## Tuning the volume per atom of LaYAl2O6 (I-42m) through the biaxial strain in the (001) plane

The question was which biaxial strain in the (001) plane brings the volume per atom of LaYAl2O6 (I-42m) to 10.970 Å³, give or take 0.040 Å³. I answered it with SevenNet-0 runs in SevenNet 0.13.0. The calculations can only be done at -3, -1.5, 0, +1.5 and +3 %, so those are the values to pick from.

At -3 %, the result was 10.375 Å³. We are too low at this point. It is known that stretching a crystal usually gives it more volume. That points to 0 %, which gives 10.751 Å³. A straight line through the last two runs reaches the target at about +1.7 %. The nearest available setting is +1.5 %. It gave 10.949 Å³. This lies within the tolerance of the target. The search took three runs.

The table below lists every run in order.

| strain (%) | volume per atom (Å³) |
|---|---|
| -3 | 10.375 |
| 0 | 10.751 |
| 1.5 | 10.949 |